Among 15 crystals that contain zinc, a formation energy of −1.74 eV/atom, within 0.07 eV/atom, is sought. Each candidate is calculated in turn with PBE in CP2K. The mean atomic mass of each candidate is already known:

| candidate | mean atomic mass (u) |
|---|---|
| ZnO (zinc blende) | 40.69 |
| MgZn2Cd2O5 (R3m) | 45.99 |
| MgZn2Ge3O6 (P3m1) | 39.08 |
| Na3YZnSe4 (P-43m) | 59.90 |
| La2Ti3ZnO10 (I-4m2) | 40.42 |
| Zn3CdTe2S2 (P4/mmm) | 78.48 |
| ZnHgF4 (I4_1/amd) | 56.99 |
| ZnCd2S3 (P3m1) | 64.40 |
| ZnPb3S4 (R-3m) | 101.90 |
| K4MnZnTe4 (I222) | 78.71 |
| MgZn2O3 (P2_1/m) | 33.84 |
| MgZn2Se2S (P-3m1) | 57.51 |
| MgZnO2 (Cm) | 30.42 |
| Zn3Cd3Te2C2 (Cmm2) | 81.26 |
| Zn2SnPCl3 (P4/mmm) | 55.26 |

Within crystals that contain zinc, earlier results show mean atomic mass and formation energy mostly rising together, a higher mean atomic mass with a higher formation energy. This guides the search.

The first candidate is MgZn2Cd2O5, with a formation energy of −1.43 eV/atom. This is too high, so the next candidate has a lower mean atomic mass: MgZn2Ge3O6, with 39.08 u. It gives −1.21 eV/atom. Against the rule of thumb, MgZn2Ge3O6 moved the result away from the target. The mean atomic mass does not decide alone. To bring the value down, MgZnO2 is chosen (mean atomic mass 30.42 u, lower). Result: −1.99 eV/atom. Following a linear estimate, the target should lie at a mean atomic mass of about 33.20 u. No remaining crystal is closer to this than MgZn2O3, at 33.84 u. Its result is −1.72 eV/atom. That is close enough to the target, and this crystal is the one looked for.